The biaxial strain in the (001) plane that gives AlNi (CsCl type) a chosen mean nearest-neighbour distance

The target is a mean nearest-neighbour distance of 2.5164 Å for AlNi (CsCl type), within 0.0010 Å. The setting to vary is biaxial strain in the (001) plane. Each run uses PBE in VASP 6.6.1. The settings at which a calculation may be performed are restricted to -1.5, -0.75, 0, +0.75 and +1.5 %.

A first calculation at −0.75 % gives 2.4994 Å. So far the result was too low. It is known that stretching a crystal usually moves its atoms apart. That pointed to 0 % as the next setting. The run gave 2.5045 Å.

A linear estimate puts the target near +1.75 %. The nearest setting available is +1.5 %. There the result is 2.5167 Å. The target is met within the tolerance. That ends the search after three runs.